Finding the share of Ge replaced by Zr that gives SiGeO4 (P2) the right density

The question is which share of Ge replaced by Zr gives SiGeO4 (P2) a density of 3.396 g/cm³, within a tolerance of 0.020 g/cm³. Each step is a calculation with r2SCAN, carried out in the unnamed code. Because runs can only be performed at 0, 33.3, 66.7 and 100 %, the question comes down to choosing among these settings.

The search begins at 0 %, where the result is 3.489 g/cm³. The search began at the edge of the range, where the result turned out too high. That narrowed the options to settings on one side only, and the following run, with 66.7 %, gives 3.285 g/cm³. On a linear estimate, the target lies at about 30 %. The nearest setting that can be used is 33.3 %, and it gives 3.383 g/cm³. The result sits close enough to the target to count as a hit, and the search finishes after three runs.